### Finding the strain along [0001] under uniaxial stress that sets the band gap of PbTiO3 (R3m)

Target: a band gap of 3.52 eV for PbTiO3 (R3m), within 0.01 eV. Setting: strain along [0001] under uniaxial stress. Method: G0W0@PBE in ABINIT. All geometries had been optimized with PBEsol before this work. Calculations are available only at -2, -1, 0, +1 and +2 %.

Run one uses 0 % and gives 3.63 eV. The value lies above the target. A second run, at −2 %, gives 3.51 eV and shows the direction.

This value is close enough to 3.52 eV. The search is complete after two runs. Interpolated, the setting for exactly 3.52 eV is about −1.83 %.